Search over 12 crystals with the rock-salt structure for a formation energy of -1.500 eV/atom within 0.100 eV/atom. Method: HSE06 in VASP, one candidate per run.

Candidates with their known mean atomic mass:

```
candidate  mean atomic mass (u)
PdTe                        117
SnS                          75
TaP                         106
SrO                          52
PbSe                        143
MgS                          28
TlCl                        120
CaO                          28
YN                           51
ZnS                          49
PbS                         120
ZrS                          62
```

Guide: for crystals with the rock-salt structure, earlier results show a higher formation energy mostly where the mean atomic mass is higher.

1. Start with SrO: -2.798 eV/atom.
2. Too low, hence TaP, with mean atomic mass 106 u, which is higher. It gives -0.478 eV/atom.
3. A linear estimate places the target near a mean atomic mass of 82 u. Of the remaining candidates, SnS (75 u) is closest and yields -0.329 eV/atom.
4. The result for SnS moved away from the target, against the rule of thumb, so mean atomic mass is not all that counts. The search continues. To come down, the search turns to a lower mean atomic mass: ZrS (mean atomic mass 62 u) yields -1.489 eV/atom.

This matches -1.500 eV/atom within the tolerance, so this crystal is the one looked for.